This search looks for the share of As replaced by P at which the density of Ga4InAs5 (I-4) comes to 4.28 g/cm³, within 0.05 g/cm³, using PET-OMat-S+D3(BJ) in UPET. Only the settings 0, 20, 60, 80 and 100 % are available for runs.

The search begins at 20 %, with a result of 5.15 g/cm³.

This is too high, and one run does not show which way to move, so the second run goes to 80 %. It gives 4.54 g/cm³.

Continuing in the same direction, we run at 100 %, which returns 4.31 g/cm³.

That is within the tolerance, which ends the search after three runs.

The following table collects every run from this report in the order of execution.

| share replaced (%) | density (g/cm³) |
|---|---|
| 20 | 5.15 |
| 80 | 4.54 |
| 100 | 4.31 |